Using PET-MAD-S 1.6 in UPET, I searched for the strain along [100] under uniaxial stress at which TaNbB2 (Amm2) has a density of 10.61 g/cm³, within 0.01 g/cm³. Keep in mind that calculations could only be done for 0, +1, +2 and +3 %.

At 0 %, the first calculation comes out at 10.81 g/cm³.

The value so far is too high. Since stretching a crystal usually lowers its density, the next setting to try is +2 %, which gave 10.68 g/cm³.

A straight line through the last two runs reaches the target at about +3.1 %. The nearest available setting is +3 %, which gives 10.61 g/cm³.

That is within tolerance of the target, so the search stops here.

The full list of runs, kept in the order they were carried out, is below.

```
strain (%),density (g/cm³)
0,10.81
2,10.68
3,10.61
```